The target is a heat capacity at 300 K of 16.4 J/(K·mol of atoms) (within 0.1 J/(K·mol of atoms)) for TiB2 (P6/mmm). Calculations with PET-OMAD-S in UPET locate the required share of Ti replaced by Hf. Runs are available at 0, 25, 50, 75 and 100 % and at no intermediate values.

We start at 0 % and obtain 14.8 J/(K·mol of atoms). Starting from the outermost setting produced a result that was too low. This leaves one side of the range, and 25 % is tried next, giving 15.4 J/(K·mol of atoms).

Next comes 75 %, the setting closest to the linear estimate of about 67 %. It gives 16.4 J/(K·mol of atoms). This value is within the tolerance, and the search stops here after three runs.